Sought here is the biaxial strain in the (001) plane that gives Cr2Tl (I4/mmm) a strain normal to the plane of -1.68 % within 0.40 %. The values come from r2SCAN in the unnamed plane-wave code. Runs are possible only at -3, -1.5, +1.5 and +3 %.

The search begins at -3 %, with a result of 5.29 %. It is known that a crystal that is stretched in a plane usually gets thinner across it. With the current value too high, that points to -1.5 %, and the run there gives 2.38 %. Drawing a straight line through the last two points puts the target near +0.6 %, so +1.5 % comes next and gives -1.85 %. This falls within the tolerance, so the search for -1.68 % ends with three runs.